### Search over pressure for a prescribed density of ZnCuSn2O6 (R3)

Target: density of ZnCuSn2O6 (R3) equal to 7.112 g/cm³, tolerance 0.030 g/cm³. Variable: pressure. Method: PBE. Program: VASP 6.6.1. Runs are available only at the following settings: 0, 4, 8 and 16 GPa.

Run 1, at 8 GPa: 6.809 g/cm³. The current result is too low. It is known that pressure raises the density. Accordingly, 16 GPa is chosen next. Result: 7.094 g/cm³. This meets the target within the tolerance, which concludes the search.